## Adjusting pressure to bring GaBiTeSe2 (P3m1) to a target volume per atom

Question: at which pressure does the volume per atom of GaBiTeSe2 (P3m1) reach 26.2 Å³, within 0.1 Å³? I answer it with r2SCAN+D3(BJ) calculations in GPAW. My calculations are restricted to 0, 0.5, 1 and 1.5 GPa, so the answer has to come from those runs.

Run 1, at 0 GPa, gives 26.9 Å³. Pressure lowers the volume per atom. With the current value too high, that points me to 1 GPa, and the run there gives 26.2 Å³. Close enough to 26.2 Å³. I stop the search after two runs.